Here is our question. Which of 15 crystals that contain bismuth has an elastic constant C12 of 96 GPa, within 5 GPa? We calculate the elastic constant C12 for one candidate at a time, using SevenNet-l3i5 in SevenNet 0.13.0. Before we start, let us look at what is known. Earlier calculations provide the mean nearest-neighbour distance of each candidate. The table lists them.

| candidate | mean nearest-neighbour distance (Å) |
|---|---|
| Rb2Pb3Bi (R-3m) | 3.59 |
| YCd4BiO4 (P4/mmm) | 2.37 |
| RbBiF4 (R-3m) | 2.42 |
| LaAl2BiO6 (Fm-3m) | 2.06 |
| Li3Bi2PS6 (P-3m1) | 2.66 |
| ScTi2BiO6 (R3) | 2.05 |
| Li2NbBiO6 (P4/m) | 2.10 |
| Bi3Sb5 (R3m) | 2.98 |
| PbBiO3 (cubic perovskite) | 2.37 |
| FeRuBi2O6 (R3) | 2.10 |
| ThBiSe (P4/nmm) | 3.04 |
| CuBiO2 (P4mm) | 2.12 |
| Cr3NiBi4 (P-3m1) | 2.83 |
| Sr6GaBiO2 (P4/mmm) | 2.80 |
| TiBiO3 (R3m) | 2.02 |

Earlier work on crystals that contain bismuth gives us a hint. If the mean nearest-neighbour distance is larger, the elastic constant C12 is mostly lower. We follow this hint when choosing.

The search starts at Rb2Pb3Bi. There the elastic constant C12 is 19 GPa.

The value lies below the target. The next candidate should have a smaller mean nearest-neighbour distance. Li3Bi2PS6 has 2.66 Å, and it gives 40 GPa.

The target is higher than this. We move to a crystal with a smaller mean nearest-neighbour distance. That is ScTi2BiO6, at 2.05 Å. The result is 134 GPa.

The value lies above the target. The next candidate should have a larger mean nearest-neighbour distance. RbBiF4 has 2.42 Å, and it gives 43 GPa.

A straight line through the last two results puts the target at a mean nearest-neighbour distance of about 2.20 Å. Of the remaining candidates, CuBiO2 comes nearest (2.12 Å), and it gives 99 GPa.

This crystal fits. The search is over.